# Finding the biaxial strain in the (0001) plane at which MgGeN2 (R3m) reaches a given band gap

To find the biaxial strain in the (0001) plane that gives MgGeN2 (R3m) a band gap of 0.18 eV within 0.02 eV, I ran LDA calculations in CP2K. The available settings for runs are -2, -1, 0, +1 and +2 %, and no others.

Starting at -2 % gives 0.59 eV. With the first run at the limit of the range giving a value that was too high, every remaining setting lies on one side of it. Next in line was 0 %, which gave 0.39 eV.

A straight line through the last two runs reaches the target at about +2.1 %. The nearest available setting is +2 %, which gives 0.17 eV. This meets the target of 0.18 eV within the tolerance, and the search stops after three runs.